**Locating the biaxial strain in the (100) plane that yields the required in-plane stress in Si (Cmcm)**

The aim is to find the biaxial strain in the (100) plane at which the in-plane stress of Si (Cmcm) reaches 3.61 GPa, to within 0.50 GPa. This is determined from calculations with PBE in CP2K. Calculations are available only at -3, -1.5, +1.5 and +3 %.

The initial calculation, at -1.5 %, returns -2.98 GPa. At this stage the result is too low. It is known that more stretching needs more tensile stress, so the search moved to +3 %, which gave 5.17 GPa.

A straight line through the last two runs reaches the target at about +2.1 %. The nearest available setting is +1.5 %, which gives 2.72 GPa. The search ends without a match. Settings +1.5 % and +3 % are neighbours whose results bracket 3.61 GPa, yet both fall outside the tolerance. Of the two, +1.5 % comes closest at 2.72 GPa. Linear interpolation puts the target at roughly +2.0 %.